For SrWO4 (I4_1/a), the strain along [110] under uniaxial stress giving a volume per atom of 14.650 Å³ within 0.020 Å³ is sought through PBEsol calculations in VASP 6.6.1. Runs are available at -3, -1.5, 0, +1.5 and +3 % and at no intermediate values.

Initially, at 0 %, the value is 14.488 Å³. Physical reasoning sets the next step: stretching a crystal usually gives it more volume. As the value is too low, the search continues at +1.5 % and obtains 14.565 Å³. From a straight line through the two latest results, the target lies near +3.2 %. We use +3 %, the closest setting, and obtain 14.640 Å³. This value is within the tolerance, and the search stops here after three runs.